## Fermi velocity of NiSi2 (fluorite) as a function of biaxial strain in the (110) plane

Calculations with HISS in the unnamed code determine the biaxial strain in the (110) plane at which the Fermi velocity of NiSi2 (fluorite) comes to 7.669 ×10⁵ m/s, within 0.010 ×10⁵ m/s. The available settings are limited to 0, +0.75, +1.5 and +2.25 %.

The run at 0 % comes first and gives 7.887 ×10⁵ m/s. With the extreme setting, the first result was too high. The search therefore continued on the one remaining side with +0.75 %, which gave 7.739 ×10⁵ m/s. The last step went the right way but not far enough, so the next run is at +1.5 %. It gives 7.667 ×10⁵ m/s. This meets the target of 7.669 ×10⁵ m/s within the tolerance, and the search stops after three runs. Interpolating between the runs places exactly 7.669 ×10⁵ m/s at about +1.479 %.